The search looks for the pressure that brings the lattice parameter c of Ba2HfTiO6 (P4/mmm) to 4.016 Å within 0.008 Å, using PBEsol calculations in VASP. Runs are possible only at 0, 3, 6 and 12 GPa.

The first run, at 12 GPa, gives 3.999 Å.

It is known that pressure usually shortens the lattice parameters. As the value so far is too low, 6 GPa is chosen next and yields 4.037 Å. No setting meets the tolerance. 6 GPa and 12 GPa are neighbours whose results bracket 4.016 Å, and the closer of the two is 12 GPa at 3.999 Å. Linear interpolation places the target near 9.3 GPa.